**Picking out one of the crystals that contain boron with a given effective electron mass**

Here there are 11 crystals that contain boron, and the goal is the one whose effective electron mass comes to 0.29 mₑ, within 0.01 mₑ. Each candidate is calculated separately with LDA, using GPAW 26.7.0. All crystal structures had been relaxed with r2SCAN before these calculations were run.

From earlier calculations we already know the band gap of each candidate, which is listed here:

```
candidate  structure  band gap (eV)
AlBN2          P-4m2            2.6
InAg2BSe4        I-4            0.3
GaB5As6         Pmm2            0.3
B2PN           P-4m2            1.1
AlGaInBP4         Pm            0.6
AlB2PN2        I-4m2            1.1
ZrBN2Cl        I-4m2            2.5
Zn2AgBO4       I-42m            0.4
Al3BAs2P2         Pm            0.6
MgCdB4H16       Cmm2            4.2
AlBP2           P3m1            0.5
```

What guides the choice is a trend in earlier results for crystals that contain boron: where the band gap is larger, the effective electron mass is mostly larger too.

1. The first calculation is for B2PN, and the result is 0.33 mₑ.
2. The value lies above the target. A crystal with a smaller band gap should help, so Al3BAs2P2 (0.6 eV) is next, giving 0.36 mₑ.
3. For Al3BAs2P2 the rule of thumb fails, and the result drifts away from the target. So the band gap isn't everything, and we carry on. We're above the target, so we pick InAg2BSe4, whose band gap of 0.3 eV is smaller. That gives 0.07 mₑ.
4. The linear estimate from the last two results is a band gap of about 0.5 eV. Of those left, AlBP2 is nearest, with 0.5 eV, and it comes out at 0.42 mₑ.
5. We're above the target, so we pick Zn2AgBO4, whose band gap of 0.4 eV is smaller. That gives 0.28 mₑ.

That matches the target of 0.29 mₑ, so this is the crystal the search was after.